### Picking a crystal by its density from crystals of space group P-62m that contain selenium

Which of 9 crystals of space group P-62m that contain selenium has a density of 4.696 g/cm³, within 0.200 g/cm³? The density is calculated with PBE in GPAW 26.7.0, one candidate at a time.

The candidates and their known mean atomic mass:

| candidate | mean atomic mass (u) |
|---|---|
| K5AgSe3 | 60.0 |
| Rb5AgSe3 | 85.8 |
| Na2WSe4 | 78.0 |
| Cs5NaSe3 | 102.7 |
| Tl5AgSe3 | 151.9 |
| Na2OsSe4 | 78.9 |
| K5NaSe3 | 50.6 |
| Hf3P2Se3 | 104.3 |
| Cs5AgSe3 | 112.1 |

In earlier results for crystals of space group P-62m that contain selenium, mean atomic masses and densities mostly rise together: a higher mean atomic mass, a higher density. The selection follows this trend. The first candidate is Cs5NaSe3, with a density of 3.546 g/cm³. The value falls short of the target, so the next candidate has a higher mean atomic mass. Cs5AgSe3, at 112.1 u, gives 3.898 g/cm³. Too low, so next comes a crystal with a higher mean atomic mass: Tl5AgSe3, at 151.9 u. It gives 7.803 g/cm³. The search for the target of 4.696 g/cm³ ends without a result. Based on the results and the guiding rule, the mean atomic mass should be between 112.1 u and 151.9 u. None of the untried candidates has a value there. The best result was 3.898 g/cm³, for Cs5AgSe3.